**The density as a criterion for choosing among crystals that contain gallium**

The task is to find a crystal with a density of 4.39 g/cm³, within 0.10 g/cm³, among 14 crystals that contain gallium. Each candidate is calculated separately with PBEsol in VASP 6.6.1.

The following table gives the known mean atomic mass of each candidate.

| candidate | structure | mean atomic mass (u) |
|---|---|---|
| Y3AlGa2N6 | Cm | 43.1 |
| Ga2In3As4P | R3m | 81.5 |
| VGaS4 | Cmcm | 41.5 |
| GaInP2 | Cm | 61.6 |
| BaLiGaP2 | I-4m2 | 55.2 |
| HfGaAs2F | P-6m2 | 83.4 |
| ScGaAgPt | F-43m | 104.4 |
| GaIn3Sb3N | Pmm2 | 99.2 |
| Ga6AsP5 | P3m1 | 54.0 |
| AlGa2BAs2N2 | Pm | 44.4 |
| AlGaInSbAs2 | Pm | 80.5 |
| K3GaCl6 | Fm-3m | 40.0 |
| Ga5As4P | Cm | 67.9 |
| GaInSe2 | Pmn2_1 | 85.6 |

Earlier work on crystals that contain gallium shows a common tendency. Those with the higher mean atomic mass mostly also have the higher density. The next candidate is chosen with this in mind.

A first calculation for Ga2In3As4P gives a density of 5.32 g/cm³. This is too high, so a crystal with a lower mean atomic mass comes next. It is Ga5As4P, with a mean atomic mass of 67.9 u, and it gives 5.10 g/cm³. Too high a result points to a crystal with a lower mean atomic mass. The choice is GaInP2, with 61.6 u. It yields 4.53 g/cm³. A straight line through the last two results puts the target at a mean atomic mass of about 60.1 u. Among the remaining candidates, BaLiGaP2 comes nearest with 55.2 u, and it gives 4.44 g/cm³. This meets the target of 4.39 g/cm³ within the tolerance. The crystal sought has been found after four runs.